Goal of this workflow: a density of 4.45 g/cm³ (within 0.01 g/cm³) for Al3InN4 (P3m1), reached by adjusting the biaxial strain in the (0001) plane. Each run is a PBE calculation in CP2K. The settings available for a run are -1.5, -1, -0.5 and 0 %, and nothing in between.

Running at 0 % first, we obtain 4.37 g/cm³. The result so far is too low. Since stretching a crystal usually lowers its density, the next run moves to -1 %, which gives 4.44 g/cm³. That is close enough to 4.45 g/cm³, and the search ends after two runs.